Finding the pressure that gave PtWSe4 (P2/m) a set density

Task: find the pressure at which the density of PtWSe4 (P2/m) reached 9.15 g/cm³, within 0.03 g/cm³. Calculations were run with optB88-vdW in SIESTA. We could run the calculations at 0, 1, 2 and 4 GPa, and at no other settings.

Started at 0 GPa. Result: 8.46 g/cm³. Result too low. Because pressure raises the density, the search moved to 2 GPa, which returned 8.85 g/cm³. The last two results, joined by a straight line, put the target near 3.5 GPa. The next run was at 4 GPa, the closest available, and gave 9.13 g/cm³. This result was close enough to the target of 9.15 g/cm³, within the tolerance, and the search was finished.

Each run described above is listed here in the order it was done.

```
pressure (GPa)  density (g/cm³)
0                          8.46
2                          8.85
4                          9.13
```